Searching crystals of space group P3 for a target minimum direct gap

One at a time, 12 crystals of space group P3 are calculated with PBEsol in VASP 6.6.1 until one gives a minimum direct gap of 2.76 eV within 0.10 eV. Earlier calculations give the mean nearest-neighbour distance of each candidate, as listed below.

```json
[
  {"candidate": "RbKAl2Ge2O8", "mean nearest-neighbour distance (Å)": 1.931},
  {"candidate": "Na6S5O", "mean nearest-neighbour distance (Å)": 2.260},
  {"candidate": "HfSi3O8", "mean nearest-neighbour distance (Å)": 1.644},
  {"candidate": "SiGeSn2O8", "mean nearest-neighbour distance (Å)": 1.723},
  {"candidate": "ZrSi2GeO8", "mean nearest-neighbour distance (Å)": 1.659},
  {"candidate": "SrLi2MgAsPO8", "mean nearest-neighbour distance (Å)": 1.776},
  {"candidate": "GeSn3O8", "mean nearest-neighbour distance (Å)": 1.853},
  {"candidate": "SiGePb2O8", "mean nearest-neighbour distance (Å)": 1.745},
  {"candidate": "TiSi3O8", "mean nearest-neighbour distance (Å)": 1.634},
  {"candidate": "WSiGe2O8", "mean nearest-neighbour distance (Å)": 1.714},
  {"candidate": "GaIn4BN6", "mean nearest-neighbour distance (Å)": 1.867},
  {"candidate": "Li2MgPbAsPO8", "mean nearest-neighbour distance (Å)": 1.781}
]
```

The choice of candidates relies on a trend from earlier results for crystals of space group P3: a larger mean nearest-neighbour distance mostly goes with a smaller minimum direct gap.

The calculation for WSiGe2O8 comes first and returns 3.05 eV. Since the value is too high, SiGePb2O8 is tried next, having a larger mean nearest-neighbour distance of 1.745 Å. It yields 1.35 eV. A smaller mean nearest-neighbour distance is needed, and SiGeSn2O8 (1.723 Å) is calculated next, returning 2.74 eV. The result matches the target of 2.76 eV, so this crystal is the one sought.